Search for ZrCS (C2/m): at what biaxial strain in the (001) plane is the density equal to 4.86 g/cm³, within 0.01 g/cm³? Each run is a PBE calculation in VASP 6.6.1. Runs are available only at -2, -1, 0, +1 and +2 %.

At -2 %, the first run gives 5.05 g/cm³.

The value is too high, and stretching a crystal usually lowers its density. So -1 % comes next. It gives 4.99 g/cm³.

By a straight line through the last two results, the target lies near +1.2 %. So the next run is at +1 %. It gives 4.86 g/cm³.

That is close enough to 4.86 g/cm³. Search done after three runs.